Finding the biaxial strain in the (0001) plane at which Zr2SN2 (P-3m1) reaches a target volume per atom

This section seeks the biaxial strain in the (0001) plane that brings the volume per atom of Zr2SN2 (P-3m1) to 14.917 Å³, within 0.030 Å³. The calculations are done with PBE in SIESTA. Within this work, runs are possible at -1, 0, +1 and +2 % and at no other settings.

With 0 % as the first setting, the result is 14.752 Å³.
It is known that stretching a crystal usually gives it more volume. With the present value too low, the next run therefore uses +1 %, which yields 14.932 Å³.
Here the tolerance is met, and the search stops after two runs in total.